The search concerns 10 crystals that contain tellurium, and the goal is a volume per atom of 19.615 Å³, within 0.500 Å³. With PBE in VASP, the candidates are calculated one at a time.

As a guide, the known mean atomic mass of each candidate is collected in the table that follows.

```
candidate          mean atomic mass (u)
Sn2TeS3 (Imm2)                       77
InAgTeS (C2)                         96
CaAl4PbTe8 (P422)                    98
CuHgTeS (R3m)                       106
ZrTe (NiAs type)                    109
Li4Tl2TeC (R-3m)                     72
TeSe8 (P1)                           84
Cd6TeSe2S3 (P3m1)                    88
HgTe (wurtzite)                     164
TiZnTeC (R3m)                        63
```

In the search that follows, one guide is the trend seen earlier for crystals that contain tellurium: where the mean atomic mass is higher, the volume per atom is mostly larger as well.

We begin with CaAl4PbTe8, which gives 32.574 Å³.

Above the target as it is, this result calls for a crystal with a lower mean atomic mass. The choice falls on TiZnTeC, with 63 u, which gives 19.862 Å³.

Since this falls within the tolerance, the search is complete and this crystal is the answer.